The volume per atom of Si2GeC (Cm) as a function of biaxial strain in the (001) plane

Using r2SCAN in VASP, I searched for the biaxial strain in the (001) plane that brings the volume per atom of Si2GeC (Cm) to 14.973 Å³, within 0.030 Å³. The available settings are -1.5, -0.75, 0, +0.75 and +1.5 %. No runs are possible between or beyond these values.

I began with a run at 0 % and got 15.139 Å³.
At this point the result was too high. It is known that stretching a crystal usually gives it more volume, and that told me which side to search on. The next setting was −0.75 %, with a result of 14.973 Å³.
Since this lies within the tolerance, no further runs were needed. The search took two runs in total.